## Step by step: choosing the biaxial strain in the (0001) plane for a wanted maximum zone-centre phonon frequency without LO shift in ZrSiC2 (P3m1)

Our goal was a maximum zone-centre phonon frequency without LO shift of 680 cm⁻¹, within 2 cm⁻¹, for ZrSiC2 (P3m1). The question was which biaxial strain in the (0001) plane gave this, and we found out by calculation with MACE-MPA-0 in MACE. We restricted ourselves to -2, -1, 0, +1 and +2 %, because no calculations could be carried out at any other setting.

We began with a run at 0 %, which gave 701 cm⁻¹. That was too high. To learn which way the value changed, we ran a second calculation at −2 %, which gave 724 cm⁻¹. A straight line through the last two runs reached the target at about +1.8 %. The nearest setting available was +2 %, which gave 680 cm⁻¹. Since this was close enough to the target of 680 cm⁻¹, no further runs were needed.